There are 10 crystals that contain lead to choose from. The aim is a band gap of 0.98 eV, within 0.08 eV. Candidates are calculated one after the other with HSE06@PBE in GPAW. The geometries come from an earlier relaxation with PBE, a separate method. The table below lists the mean atomic mass of each candidate. These values are already known.

| candidate | mean atomic mass (u) |
|---|---|
| Ca2ZrPbO6 (P4/mmm) | 47.46 |
| NbInPb2O6 (P4/mmm) | 71.81 |
| PbSnS3 (Pnma) | 84.42 |
| SnPbO3 (C2/m) | 74.78 |
| CaSn2PbO6 (P4/mmm) | 58.07 |
| Pb4TeS3 (P1) | 131.57 |
| Mg3PbTe2Se2 (Pm) | 86.66 |
| Si5PbC6 (P31m) | 34.97 |
| CdPbTeSe (Pmm2) | 131.55 |
| BaSn2PbO6 (P4/nbm) | 67.79 |

We use a rule from earlier results for crystals that contain lead. In these crystals, the band gap mostly falls as the mean atomic mass rises. So a higher mean atomic mass points to a smaller band gap.

1. The first crystal tried is CaSn2PbO6. The result is 2.94 eV.
2. Since the result is too high, the next candidate has a higher mean atomic mass. It is CdPbTeSe, whose mean atomic mass is 131.55 u. The calculation gives 0.96 eV.

The value meets the target of 0.98 eV. The search ends with this crystal.